Dependence of the mean nearest-neighbour distance of AlB5N6 (Amm2) on the pressure

The aim is to find the pressure at which the mean nearest-neighbour distance of AlB5N6 (Amm2) reaches 1.467 Å, within 0.001 Å. Calculations with rev-vdW-DF2 in Quantum ESPRESSO 7.5 are used to answer this. Calculations are available only at the settings 0, 2, 4 and 8 GPa.

The first run, at 2 GPa, gives 1.475 Å. At this stage the value was too high. It is known that pressure usually brings the atoms closer together. The search therefore turned to 8 GPa, and the result was 1.467 Å. That result is within the tolerance, and the search is complete after two runs.